We look for the strain along [010] under uniaxial stress at which Si5GeN8 (Pm) has a minimum direct gap of 5.774 eV, within 0.020 eV, using HSE06@PBE calculations in GPAW. Before these calculations, the crystal structures had been relaxed with PBEsol. Calculations are available only at the following settings: -2.4, -1.2, 0, +1.2 and +2.4 %.

Starting at -1.2 %, the run gives 5.850 eV. The value is above the target, but the direction is not yet known, so we try 0 %. This gives 5.786 eV. This lies within the tolerance of the target, so the search ends after two runs.